How the biaxial strain in the plane normal to [110] changes the volume per atom of Pd (fcc)

We want the volume per atom of Pd (fcc) to equal 14.90 Å³, within 0.02 Å³. The setting we vary is the biaxial strain in the plane normal to [110]. Each run is an r2SCAN calculation in the unnamed plane-wave code. Only the following settings can be chosen for a run: -0.95, 0, +3.51 and +3.65 %.

First we try +3.51 %. We obtain 15.55 Å³. The current value is too high. Here the physics helps, since stretching a crystal usually gives it more volume. The next setting is therefore -0.95 %. It gives 14.83 Å³. The results at -0.95 % and +3.51 % bracket the target. We choose 0 %, a setting between the two. The result is 14.95 Å³. No setting hits the target this time. The neighbours -0.95 % and 0 % give results on either side of 14.90 Å³. Neither is within the tolerance. The nearer one is 0 %, at 14.95 Å³. If we join the two results with a straight line, it reaches the target at about -0.40 %.

Let us gather all the runs in one place. The table below shows them in the order they were made.

\begin{tabular}{lr}
\hline
strain (\%) & volume per atom (Å³) \\
\hline
3.51 & 15.55 \\
-0.95 & 14.83 \\
0 & 14.95 \\
\hline
\end{tabular}